Among 8 crystals that contain vanadium, which reaches a formation energy of -0.45 eV/atom to within 0.05 eV/atom? VASP calculations with PBEsol, one candidate at a time, will tell.

Earlier calculations give the following mean nearest-neighbour distances for the candidates.

| candidate | mean nearest-neighbour distance (Å) |
|---|---|
| V2TeSe (P-6m2) | 2.61 |
| VAl3 (I4/mmm) | 2.64 |
| NbVO4 (P-42_1m) | 1.96 |
| VRuO4 (P2_1/c) | 1.93 |
| NbVC2 (C2/m) | 2.10 |
| VMoC (P3m1) | 2.04 |
| Ta2VMoC4 (R-3m) | 2.16 |
| V4Pd5Pt3 (C2) | 2.65 |

Among crystals that contain vanadium, a larger mean nearest-neighbour distance has mostly gone with a higher formation energy in earlier results, and the search uses this. Starting with VAl3, the formation energy comes out at -0.29 eV/atom. Above the target. Next is V2TeSe, whose mean nearest-neighbour distance is smaller at 2.61 Å, with a result of -0.29 eV/atom. Since that is too high, NbVC2, with a smaller mean nearest-neighbour distance of 2.10 Å, is next. Result: -0.54 eV/atom. The value falls short of the target, so the next candidate has a larger mean nearest-neighbour distance. Ta2VMoC4, at 2.16 Å, gives -0.43 eV/atom. That is the crystal sought. Search complete after four runs.